## Target minimum direct gap of ZrHf2Si3N8 (P1): determination of the required biaxial strain in the (010) plane

The biaxial strain in the (010) plane at which the minimum direct gap of ZrHf2Si3N8 (P1) reaches 2.680 eV within 0.007 eV is sought. It is determined by optB88-vdW calculations with SIESTA. Prior to these calculations, the structures had been relaxed with PBEsol. The settings available for runs are limited to -2, -1, 0, +1 and +2 %.

The calculation at -1 % yields 2.696 eV. Since the result is too high and one run does not show the direction, 0 % is tried next. The result is 2.660 eV. No setting meets the target. The target of 2.680 eV lies between the results for the neighbouring settings -1 % and 0 %, but neither result is within the tolerance. The closest is -1 %, with 2.696 eV. A straight-line interpolation between the two reaches the target at about -0.6 %.